Which of 13 films with (110) faces has an electron affinity of 1.28 eV, within 0.10 eV? The electron affinity is calculated with HSE06@PBE in GPAW, one candidate at a time. Before these calculations, the structures had already been relaxed with PBE.

For each candidate, the band gap comes from earlier calculations. They are listed below.

| candidate | crystal structure | film | band gap (eV) |
|---|---|---|---|
| InAgS2(110) | I-42d | 4.2 Å | 2.985 |
| NaCl(110) | rock salt | 8.1 Å | 5.600 |
| K2BrCl(110) | P4/mmm | 9.8 Å | 5.716 |
| LiBO2(110) | I-42d | 4.5 Å | 6.664 |
| SiC(110) | zinc blende | 10.9 Å, H-capped | 2.763 |
| HgTe(110) | – | 7 Å, Te at the surface | 1.296 |
| CaMgGe(110) | half-Heusler | 4.8 Å | 0.938 |
| SrH2(110) | fluorite | 10.4 Å | 2.406 |
| LiInTe2(110) | I-42d | 4.6 Å | 2.367 |
| BP(110) | zinc blende | 20.9 Å | 1.169 |
| LiNO2(110) | Imm2 | 13.9 Å | 4.019 |
| Li2O(110) | antifluorite | 13.1 Å | 4.860 |
| ZnBeSe2(110) | I-42d | 7.8 Å | 3.589 |

Among films with (110) faces, a larger band gap usually goes with a smaller electron affinity. The search uses this as a guide.

The search opens with SrH2(110). Its electron affinity is 1.48 eV. The result is too high. The next pick is SiC(110), with a larger band gap of 2.763 eV. It returns 2.90 eV. With SiC(110), the value went the wrong way. The band gap clearly does not tell the whole story. We continue. To bring the value down, Li2O(110) was calculated next, its band gap being 4.860 eV and thus larger. The result was 1.29 eV. That result is close enough to the target of 1.28 eV. The search ends with this crystal.